Selecting, from crystals of four elements, a crystal of given effective electron mass

The aim is to identify which of 11 crystals of four elements has an effective electron mass of 0.689 mₑ, to within 0.030 mₑ. The effective electron mass is calculated with SCAN+rVV10 in VASP, one candidate at a time. Earlier calculations provide the minimum direct gap for every candidate. These values are collected below.

```
candidate    structure  minimum direct gap (eV)
Cd2HgSeS2         Imm2                      0.5
Al3CuAs2Te2      P-4m2                      1.0
SrCaSn2O6       P4/mmm                      2.4
GaBiSO6           P312                      2.7
AlGaIn4N6         P3m1                      0.5
GaWBiO6           P312                      2.0
CaSn2PbO6       P4/mmm                      2.4
GaBiSeO6          P312                      1.9
MgCd3Se2S2         R3m                      1.3
Zn2SiSnP4          I-4                      1.7
Ga4SbAs2P        P-42m                      0.4
```

The choice of candidates draws on earlier results for crystals of four elements, which indicate that a larger minimum direct gap mostly goes together with a larger effective electron mass. For Cd2HgSeS2, the first crystal considered, the effective electron mass comes out as 0.069 mₑ. To raise the result, a candidate with a larger minimum direct gap is selected, namely SrCaSn2O6 (2.4 eV). It yields 0.234 mₑ. The result is below the target, which points to a crystal with a larger minimum direct gap. For GaBiSO6, with a minimum direct gap of 2.7 eV, the value obtained is 0.673 mₑ. As this value is within the tolerance of the target, the search is concluded, and this crystal is the one sought.